Selecting from crystals of space group Pmm2 by shear modulus

For 14 crystals of space group Pmm2, the question is which one has a shear modulus of 55.9 GPa, give or take 6.0 GPa. The shear modulus of each candidate is calculated in turn with PET-OMat-S in UPET. Listed below is the volume per atom of the candidates, as found in earlier calculations.

| candidate | volume per atom (Å³) |
|---|---|
| Ti3NbSi4 | 15.29 |
| TaGaCd2As4 | 26.98 |
| CdHgSeS | 28.42 |
| MnNi4PdPt2 | 12.97 |
| NiPdSi2 | 13.02 |
| Fe8Co4NiPd3 | 12.35 |
| In2Cu3Ag3 | 16.68 |
| Ta3NbSi4 | 16.14 |
| MnCrNi2As2 | 13.31 |
| W3Mo5N8 | 10.15 |
| HfCrN2 | 9.99 |
| ZrHfNb2N4 | 11.40 |
| HfVW2Si4 | 15.33 |
| ZrNbW2N4 | 10.78 |

Guided by earlier results for crystals of space group Pmm2, the search assumes that a larger volume per atom mostly means a lower shear modulus. The search begins with MnNi4PdPt2, which gives 75.2 GPa. Since the value is above the target, a candidate with a larger volume per atom is chosen: Ti3NbSi4, at 15.29 Å³. Its result is 66.9 GPa. Following a straight line through the previous two results, a volume per atom of about 18.36 Å³ should hit the target. The candidate nearest to that is In2Cu3Ag3 (16.68 Å³), giving 32.9 GPa. Drawing a straight line through the last two points, the target lies near a volume per atom of 15.74 Å³. The closest candidate left is Ta3NbSi4, at 16.14 Å³, with a result of 54.9 GPa. This crystal is the one that was looked for, found after four runs.